The task: find the biaxial strain in the (001) plane at which ZnHgI4 (P-4m2) has an in-plane stress of 0.32 GPa, within 0.07 GPa. We use PBE+D3(BJ) in VASP for each run. Keep the available settings in mind. They are -2.4, -1.2, +1.2 and +2.4 %, and nothing in between.

First run: at -1.2 %, we get -0.34 GPa.
With the value too low, we look to what we know: more stretching needs more tensile stress. This points to +2.4 %, which gives 0.61 GPa.
A straight line through the last two points meets the target at roughly +1.3 %. So we try +1.2 % next. The result is 0.33 GPa.
That is within the tolerance, so the search stops here.